At what pressure does the density of Zn3GaInO6 (R3m) come to 6.41 g/cm³ within 0.03 g/cm³? I determined this with PBE calculations in Quantum ESPRESSO. The available runs cover 0, 5, 10 and 15 GPa and nothing in between.

Starting at 10 GPa, I obtain 6.25 g/cm³.

At this point the value was too low, and it is known that pressure raises the density. Following that, I tried 15 GPa, which gave 6.41 g/cm³.

That is close enough, so no further runs were needed.